Target: a minimum direct gap of 6.66 eV for CaO (rock salt), within 0.01 eV. The setting varied is pressure, and each run is carried out with PBE0@PBE in GPAW. Before these calculations, all structures had been relaxed with PBEsol. Only the settings 0, 4, 8, 12 and 16 GPa are available for runs in this workflow.

The search begins with a run at 0 GPa. The result is 6.77 eV. The first run used a setting at the end of the available range, and its result was too high. Only settings on one side therefore remain, and the next to try is 4 GPa, which gives 6.74 eV. A straight line through the last two runs reaches the target at about 14.7 GPa. The nearest available setting is 16 GPa, which gives 6.66 eV. As this falls within the tolerance, the search is complete after three runs.

Each run discussed in this section appears in the table below, listed in the order in which it was made.

| pressure (GPa) | minimum direct gap (eV) |
|---|---|
| 0 | 6.77 |
| 4 | 6.74 |
| 16 | 6.66 |